How to pick, from crystals that contain lithium, a crystal with a given longitudinal speed of sound

This search asks which of 9 crystals that contain lithium reaches a longitudinal speed of sound of 4.68 km/s, with a tolerance of 0.10 km/s. The calculations use PBE in SIESTA and treat the candidates one by one. We can draw on earlier calculations here, since they give the mean nearest-neighbour distance of every candidate. The table that follows summarizes them.

```
candidate	structure	mean nearest-neighbour distance (Å)
K2LiSb	Cmcm	3.16
Li2MgHg	P4/mmm	2.91
Li3As	Cu3Au type	2.81
Li2O	antifluorite	2.03
Li2Ag	R3m	2.79
Li5GaTeN2	P4/mmm	2.13
Li4I3Br	Pm-3m	2.95
Li5Mg3	Cmmm	2.95
KLiS	P6_3/mmc	2.74
```

To choose among the candidates, we rely on earlier results for crystals that contain lithium. In those, a larger mean nearest-neighbour distance has mostly been accompanied by a lower longitudinal speed of sound.

For Li2Ag, the first candidate, the result is 3.50 km/s. Since the result is too low, the next candidate should have a smaller mean nearest-neighbour distance. Li5GaTeN2, at 2.13 Å, gives 4.61 km/s. With this result we have found the crystal we were after, and no further calculations are needed. In total, the search for 4.68 km/s took two runs.